# Selecting from crystals that contain tungsten by density

Which of 10 crystals that contain tungsten has a density of 9.072 g/cm³, within 0.300 g/cm³? To answer this, we calculate the density with optB88-vdW in SIESTA, one candidate at a time. Each candidate's mean atomic mass is known in advance. The values are as follows.

```
candidate,structure,mean atomic mass (u)
TaWMo2,P2/m,139.17
Ta2NbW3C5,P1,96.94
WMoSe4,P-6m2,99.28
WMoTe4,P-6m2,131.70
WTe2,P6_3/mmc,146.35
WTeSe,P-6m2,130.14
W2Se3S,Pmm2,106.11
WMoO4,P-6m2,57.30
Ta3Nb3W2,Pmmm,148.66
WMoS4,P-6m2,68.01
```

Since earlier results for crystals that contain tungsten show that a higher mean atomic mass mostly goes with a higher density, we can use the mean atomic mass to guide the choice. Our first choice is Ta3Nb3W2, and its density turns out to be 14.068 g/cm³. This is too high, so a crystal with a lower mean atomic mass comes next: WMoSe4, with 99.28 u. It gives 7.712 g/cm³. Joining the last two results with a straight line points to a mean atomic mass near 109.85 u. The closest remaining candidate is W2Se3S, at 106.11 u, which yields 8.483 g/cm³. Below the target: a higher mean atomic mass is needed, and WTeSe, at 130.14 u, gives 9.082 g/cm³. This matches the target within the tolerance, so this crystal is the one we were looking for.